For YAlO3 (R32), the biaxial strain in the (0001) plane giving a minimum direct gap of 5.4 eV within 0.1 eV is sought by calculation (r2SCAN, VASP). Settings that can be run are limited to -2, -1, 0, +1 and +2 %.

At +2 % the first run gives 4.5 eV. The starting setting was the end of the available range, and its value was too low. The search can move in one direction only. Next: +1 %, giving 4.7 eV. A straight line through the last two runs reaches the target at about −2.5 %. Nearest available setting −2 %: 5.4 eV. The target was 5.4 eV, and this result is within tolerance. Done.

Below is a list of each run from first to last.

| strain (%) | minimum direct gap (eV) |
|---|---|
| 2 | 4.5 |
| 1 | 4.7 |
| −2 | 5.4 |